This section describes a search for the biaxial strain in the (001) plane that brings the maximum zone-centre phonon frequency without LO shift of Si2GeSn (Pmm2) to 454.29 cm⁻¹, within a tolerance of 1.00 cm⁻¹. All runs used LDA in GPAW 26.7.0. The setting can take only the values 0, +1, +2 and +3 %, and no other values were available for the calculations.

Starting at +2 %, we obtain 435.27 cm⁻¹.

This falls short of the target. A second run, at 0 %, is needed to see which way the value moves, and it gives 453.71 cm⁻¹. With this, the target of 454.29 cm⁻¹ is met within the tolerance, and the search is finished after two runs.